The share of Sn replaced by Pb at which CoSn2 (I4/mcm) reaches the target transverse speed of sound

For CoSn2 (I4/mcm), the transverse speed of sound is to be brought to 1.825 km/s, within 0.030 km/s, by varying the share of Sn replaced by Pb. Calculations with PBEsol in the unnamed code supply the values. Results can be obtained at 25, 50, 75 and 100 %, but not at intermediate settings.

The first run, at 100 %, gives 1.679 km/s. A value too low at the extreme setting leaves settings on one side only. Of these, 50 % comes next. Its result is 2.050 km/s. By a linear estimate from the two most recent runs, the target lies at about 80 %. At 75 %, the nearest available setting, the result is 1.845 km/s. This is within the tolerance, and the search ends.